This page tracks a search among 11 crystals that contain copper. The goal is a degree of spin polarisation near the Fermi level of 64.51 %, give or take 2.00 %. Candidates are calculated one by one with PBE in SIESTA 5.4.2.

We already have volumes per atom for all candidates from earlier calculations. They are listed below.

| candidate | structure | volume per atom (Å³) |
|---|---|---|
| Ba2CuS3 | P-6 | 34.7 |
| CoCu3 | R-3m | 11.7 |
| Fe2CoCu | Cmmm | 11.7 |
| Cu3Ru | Fm-3m | 12.7 |
| TiCu | CsCl type | 14.6 |
| Cu2PtRh | I-4m2 | 13.6 |
| CoNiCuPt | Pmmm | 12.6 |
| Al3Co2Cu | C2/m | 12.7 |
| CuSnO3 | R-3 | 11.9 |
| CoCu3 | Fm-3m | 11.8 |
| NiCuPt | P3m1 | 13.1 |

For crystals that contain copper, earlier results link volume per atom and degree of spin polarisation near the Fermi level. As the volume per atom rises, the degree of spin polarisation near the Fermi level usually falls. The choice follows that link.

Candidate 1 is CoCu3 (Fm-3m). It gives 76.60 %. The result is above the target. The next candidate should have a larger volume per atom. We take TiCu, whose volume per atom is 14.6 Å³, and get 4.71 %. From a linear estimate, the target sits at a volume per atom of about 12.3 Å³. CoNiCuPt (12.6 Å³) is the closest candidate left. We get 72.92 %. Too high. We move to a larger volume per atom and try Cu2PtRh (13.6 Å³). The result is 15.12 %. Below target. The next choice is Cu3Ru, with a smaller volume per atom of 12.7 Å³. Its result is 63.53 %. The result is close enough to the target. So this crystal is the one we wanted.